### Picking one of the crystals that contain cadmium by its formation energy

Using PBEsol in VASP, the formation energy of 9 crystals that contain cadmium is calculated one at a time until one comes to -1.34 eV/atom, within 0.02 eV/atom.

We already know the mean atomic mass of all the candidates. They are listed here:

<table>
<tr><th>candidate</th><th>structure</th><th>mean atomic mass (u)</th></tr>
<tr><td>K4CdAsP</td><td>R3m</td><td>53.53</td></tr>
<tr><td>Cd2Cu3AgSn2Se8</td><td>C2</td><td>87.03</td></tr>
<tr><td>K2ZnCdAs2</td><td>P-6m2</td><td>67.64</td></tr>
<tr><td>Cd2PbTe2Se</td><td>Cm</td><td>127.70</td></tr>
<tr><td>MgZn2Cd3S6</td><td>P3m1</td><td>57.05</td></tr>
<tr><td>Mg3Zn2CdTe6</td><td>P31m</td><td>90.14</td></tr>
<tr><td>AlCd2AgO4</td><td>P2/m</td><td>52.96</td></tr>
<tr><td>CdSnSb2</td><td>Amm2</td><td>118.66</td></tr>
<tr><td>Zn2CdHg3O6</td><td>P3m1</td><td>78.41</td></tr>
</table>

In earlier results for crystals that contain cadmium, the ones with a higher mean atomic mass were mostly also the ones with a higher formation energy, and that guided the order of the search.

I started with Cd2PbTe2Se, which gave -0.37 eV/atom.

That is too high, so the next candidate has a lower mean atomic mass: MgZn2Cd3S6, with 57.05 u. It gave -0.79 eV/atom.

Too high, so the search moved to a lower mean atomic mass. The next candidate, AlCd2AgO4 with 52.96 u, gave -1.34 eV/atom.

That matches the target of -1.34 eV/atom within the tolerance, so this is the crystal I was looking for. It took three runs to find it.